Locating a desired shear modulus among crystals that contain calcium

Calculations with PET-MAD-S 1.6 in UPET, performed for one candidate at a time, were used to find which of 10 crystals that contain calcium has a shear modulus of 21.36 GPa, within 2.00 GPa. For each candidate, the table below lists the mean nearest-neighbour distance from earlier calculations.

```
candidate     structure  mean nearest-neighbour distance (Å)
Ca4SO3            Pm-3m                               2.5463
CaLi          CsCl type                               3.4503
CaTiMoO6           P312                               1.9670
Ca2Li2AsP          Pmm2                               2.6494
CaSiF6            Fm-3m                               1.7619
Ca3Hf3Si2C2       P-4m2                               2.4392
Ca4SnBi            P4mm                               3.2018
Ca3PbF8            Cmmm                               2.3783
Ca4Zr3HfTe12        P-1                               2.9424
CaZn2SbP           P3m1                               2.6206
```

In earlier results for crystals that contain calcium, those with a larger mean nearest-neighbour distance were mostly found to have a lower shear modulus, and the candidates were selected accordingly. Starting with Ca3PbF8, we obtain a shear modulus of 35.37 GPa. Next, Ca2Li2AsP was chosen for its larger mean nearest-neighbour distance of 2.6494 Å, since the previous value was too high. It yields 30.68 GPa. Following the linear estimate of about 3.1881 Å for the mean nearest-neighbour distance, the next candidate was Ca4SnBi (3.2018 Å), which yields 20.90 GPa. The search among crystals stopped here, with the sought crystal identified after three runs.